### Selecting among crystals that contain arsenic by their densities

I ask which of 12 crystals that contain arsenic has a density of 5.322 g/cm³, within 0.100 g/cm³, and calculate the density one candidate at a time with PET-OMAD-S in UPET 0.3.1.

I use the known mean atomic mass of the candidates, given below, to guide the search.

| candidate | structure | mean atomic mass (u) |
|---|---|---|
| In5SbAsP3 | R3m | 86.4 |
| Ga2In2AsP3 | R3m | 67.1 |
| Ga3InAs3N | Pmm2 | 70.3 |
| In8As3P5 | Pm | 81.1 |
| In2SbAs3 | P-6m2 | 96.0 |
| Al8AsP7 | Cm | 31.7 |
| Al2InAs3 | I-4m2 | 65.6 |
| Li3AsO4 | Pmn2_1 | 20.0 |
| Al6AsP5 | Cm | 32.6 |
| Al5GaAs5P | Pm | 50.9 |
| Al2BAsP2 | Imm2 | 33.6 |
| Al2Ga4AsP5 | Pmm2 | 46.9 |

Among crystals that contain arsenic, a higher mean atomic mass has mostly gone with a higher density in earlier results, and I rely on this to choose among the candidates. A first calculation for Al2BAsP2 yields 3.112 g/cm³. Since the value is too low, the next candidate should have a higher mean atomic mass. I take Ga3InAs3N (70.3 u), which yields 5.666 g/cm³. From a linear estimate based on the last two results, I expect the target near a mean atomic mass of 65.4 u. The nearest remaining candidate is Al2InAs3, at 65.6 u, which yields 4.437 g/cm³. A straight line through the last two results puts the target at a mean atomic mass of about 69.0 u. Of the remaining candidates, Ga2In2AsP3 (67.1 u) comes closest and gives 4.764 g/cm³. I stopped the search once no untried candidate remained with mean atomic mass between 67.1 u and 70.3 u, the range implied by my results and by the search rule. In total I made four runs. The closest I came was Ga3InAs3N's 5.666 g/cm³.